We want the lattice parameter b of SrO2 (Cmcm) to come to 8.319 Å, within 0.005 Å, by changing the share of Sr replaced by Ba. Calculations with r2SCAN+rVV10 in the unnamed code show when it does. Only the settings 0, 6.25, 12.5 and 25 % are available for runs.

At 0 %, the first result is 8.334 Å. The first result, taken at an end of the range, was too high. That leaves settings on one side only, so we go on with 12.5 %, which yields 8.251 Å.

Now the target is enclosed by the runs at 0 % and 12.5 %. Between them we pick 6.25 %, which gives 8.307 Å. The target of 8.319 Å lies between the results for 0 % and 6.25 %, yet both miss the tolerance. We therefore report 6.25 %, the closer one, with 8.307 Å. Drawing a line between the two results, we would reach the target near 3.5 %.

The runs described above appear below in the same order as they were made.

\begin{tabular}{lr}
\hline
share replaced (\%) & b (Å) \\
\hline
0 & 8.334 \\
12.5 & 8.251 \\
6.25 & 8.307 \\
\hline
\end{tabular}